**Li7Mn4CoO12 (C2): biaxial strain in the (001) plane required for a target mean nearest-neighbour distance**

Calculations with PET-OMat-S in UPET serve to find the biaxial strain in the (001) plane at which the mean nearest-neighbour distance of Li7Mn4CoO12 (C2) equals 1.975 Å within 0.001 Å. Calculations are available only at -1, 0, +1 and +2 %.

The search starts at -1 %, which gives 1.968 Å. The result is too low, and because stretching a crystal usually moves its atoms apart, the search moves to 0 %, where the value is 1.975 Å. This lies within the tolerance, and the search ends after two runs.